**Search among crystals that contain sulfur for a target elastic constant C11**

The question is which of 11 crystals that contain sulfur has an elastic constant C11 equal to 75.6 GPa to within 2.0 GPa. Candidates are calculated one after another with PET-OMAD-S, using UPET 0.3.1. The volume per atom of each candidate, known from earlier calculations, is listed below.

| candidate | structure | volume per atom (Å³) |
|---|---|---|
| BaNbS3 | P6_3/mmc | 22.59 |
| MgCd3SeS3 | R3m | 24.98 |
| ZnHgS2 | P3m1 | 22.09 |
| KLaS2 | R-3m | 28.26 |
| Al2S3 | R-3c | 17.09 |
| Hg4Se3S | P-4m2 | 27.92 |
| CdHgTeS | P3m1 | 29.51 |
| Ga4CdBi4S | R3m | 30.27 |
| Zn6Te2SeS3 | P31m | 22.53 |
| SO2 | P4_32_12 | 20.93 |
| AgBiS2 | R-3m | 21.24 |

The choice is guided by earlier results for crystals that contain sulfur: in these, the elastic constant C11 is mostly lower where the volume per atom is larger.

1. For AgBiS2, the first crystal calculated, the elastic constant C11 comes out as 103.0 GPa.
2. To lower the result, MgCd3SeS3 is chosen, whose volume per atom is larger (24.98 Å³). Its value is 82.5 GPa.
3. The value is too high. Hg4Se3S, with its larger volume per atom of 27.92 Å³, is calculated next and yields 77.0 GPa.

The search is complete: the crystal sought has been identified after three runs.